### Search over biaxial strain in the (001) plane for a set Fermi velocity of HfN (rock salt)

The question is which biaxial strain in the (001) plane brings the Fermi velocity of HfN (rock salt) to 10.85 ×10⁵ m/s, within 0.02 ×10⁵ m/s. Calculations with LDA in GPAW 26.7.0 answer it. Runs are possible only at 0, +0.5, +1 and +1.5 %.

First setting: 0 %. Result: 11.17 ×10⁵ m/s. The first setting lay at the edge of the range. The resulting value was too high. The search could only continue in one direction. It continued with +0.5 %. The value there is 11.06 ×10⁵ m/s. A straight line through the last two runs reaches the target near +1.45 %. The nearest available setting is +1.5 %. It gives 10.86 ×10⁵ m/s. This matches the target within the tolerance. The search ends here.